Goal: the biaxial strain in the (0001) plane where Al3As2P (P3m1)'s minimum direct gap comes to 2.049 eV, within 0.008 eV. Calculations are done with PBEsol in VASP 6.6.1. The available settings are -0.5, 0, +0.5 and +1 %, and no others.

The calculation at +1 % comes first. It gives 1.986 eV.

The first value was too low, and it came from an end setting. Only one direction is open. The next run uses +0.5 % and gives 2.054 eV.

Result: +0.5 % gives 2.054 eV. This is close enough to 2.049 eV. In total, two runs were made.